This search looks for the biaxial strain in the (100) plane that gives ZrSi5N8 (Pm) a minimum direct gap of 2.677 eV, within 0.009 eV. All runs use PBE in Quantum ESPRESSO 7.5. The available settings are -2.4, -1.6, -0.8 and 0 %, and no others can be run.

At 0 %, the first calculation gives 2.698 eV. The first run already used the setting at one end of the range, and the result came out too high. That leaves only the settings on one side, so the next run uses −0.8 %, which gives 2.655 eV. No setting hits the target here. −0.8 % and 0 % sit next to each other and their results bracket 2.677 eV, yet both miss the tolerance. The nearest one is 0 %, at 2.698 eV, and interpolating linearly between them puts the target at roughly −0.39 %.